## Finding the biaxial strain in the (001) plane that gives WO3 (P4/ncc) its desired band gap

The aim here is to find the biaxial strain in the (001) plane at which WO3 (P4/ncc) attains a band gap of 1.262 eV, to within 0.020 eV. The answer comes from calculations with r2SCAN+rVV10, run in VASP 6.6.1. Before these calculations, the structures were relaxed with a different method, r2SCAN. Within this study, a crystal can be computed at -2, -1, 0 and +1 % only.

At -1 %, the starting point, the calculation returns 1.627 eV. The value exceeds the target. Since one point alone gives no direction, a further run follows at +1 %, yielding 1.276 eV. The value is acceptably close to 1.262 eV, and no further runs are required.